## Selecting from films with (100) faces by ionisation energy

Goal: an ionisation energy of 6.23 eV (tolerance 0.20 eV) among 9 films with (100) faces. Method: PBE+D3 in SIESTA, one candidate per run.

Earlier calculations provide the band gap for all candidates. I list them here.

| candidate | crystal structure | film | band gap (eV) |
|---|---|---|---|
| SnO2(100) | – | 11 Å, O at the surface | 0.824 |
| AlGa4As4P(100) | I-4m2 | 4.0 Å | 1.626 |
| AgP2(100) | P2_1/c | 11.3 Å | 1.045 |
| MgPbO2(100) | P4/nmm | 6.4 Å | 1.290 |
| SiGeO4(100) | Cmmm | 12.3 Å | 2.198 |
| CaHgF4(100) | Cmmm | 10.9 Å | 1.988 |
| NaZnP(100) | P4/nmm | 6.0 Å | 0.471 |
| ZnSnO3(100) | C2/m | 6.3 Å | 0.505 |
| LaSbO4(100) | Pbcn | 8.1 Å | 2.126 |

I guide the choice by a trend seen in earlier results for films with (100) faces: those with a larger band gap mostly have a higher ionisation energy. I started with SnO2(100) and obtained 7.45 eV. The result is above the target. Next came NaZnP(100), with a smaller band gap of 0.471 eV, which gave 3.62 eV. A straight line through the last two results puts the target at a band gap of about 0.712 eV. Of the remaining candidates, ZnSnO3(100) comes nearest (0.505 eV), and it gave 6.16 eV. This is the crystal the search was meant to find, and no further candidates need checking.